**Screening crystals of two elements for a target Young's modulus**

Which of 9 crystals of two elements reaches a Young's modulus of 222 GPa, within 7 GPa? LDA calculations in SIESTA 5.4.2 test one candidate at a time. From earlier calculations, the candidates have the following volumes per atom:

```
candidate	volume per atom (Å³)
RuO2 (rutile)	10.1
CuIr (P4/mmm)	12.6
ZnTe (rock salt)	22.6
AlNi (CsCl type)	11.4
LiAu (CsCl type)	13.8
NaGe2 (CdI2 type)	22.4
InAs (rock salt)	22.4
WO3 (P4/nmm)	13.6
Si5Sn (P3m1)	21.9
```

Among crystals of two elements, those whose volume per atom is larger have mostly shown a lower Young's modulus in earlier results. The search uses this as a guide.

The first candidate, ZnTe, gives 72 GPa. The result is too low. Next comes LiAu, whose volume per atom is smaller (13.8 Å³). It gives 62 GPa. Against the rule of thumb, LiAu lands further from the target. The volume per atom alone does not decide the result, and the search continues. Since the result falls short of the target, the next candidate is chosen with a smaller volume per atom. This is RuO2, with a volume per atom of 10.1 Å³, and its calculation yields 244 GPa. A straight line through the last two results puts the target at a volume per atom of about 10.5 Å³. Of those left, AlNi comes nearest (11.4 Å³) and gives 225 GPa. The result meets the target of 222 GPa, which ends the search with this crystal.